At which biaxial strain in the (100) plane does the band gap of ThCN (C2/m) come to 1.375 eV, within 0.050 eV? The search answers this with r2SCAN+SOC calculations in the unnamed plane-wave code. A prior relaxation with r2SCAN provided the structures for these calculations. Calculations are available only at -2, -1, 0, +1 and +2 %.

The search starts at +2 %. The result is 2.201 eV. The first run used an extreme setting. Its value was too high. Only settings on one side remain. The next run uses +1 %. It gives 1.961 eV. The straight line through the last two points gives -1.4 %. The nearest possible setting is -1 %. There the value is 1.360 eV. The result matches the target of 1.375 eV within the tolerance. No further run is needed.

The following table repeats the runs from the text. Their order matches the order in which they were made.

```
strain (%)  band gap (eV)
2                   2.201
1                   1.961
-1                  1.360
```